This entry records the search for the biaxial strain in the (0001) plane at which the mean nearest-neighbour distance of TiCrAlC (P-3m1) reaches 2.199 Å, within 0.001 Å. Each run is a PET-MAD-S 1.6 calculation performed in UPET. Calculations are available only at the following settings: -2, -1, 0, +1 and +2 %.

The search begins at 0 %, where the result is 2.186 Å. So far the result is too low. It is known that stretching a crystal usually moves its atoms apart. The search therefore moves to +1 %, which yields 2.192 Å. Linear estimation from the two latest results suggests a setting of about +2.2 %. The nearest one available, +2 %, returns 2.198 Å. This is close enough to the target of 2.199 Å to satisfy the tolerance. The search therefore ends, having required three runs.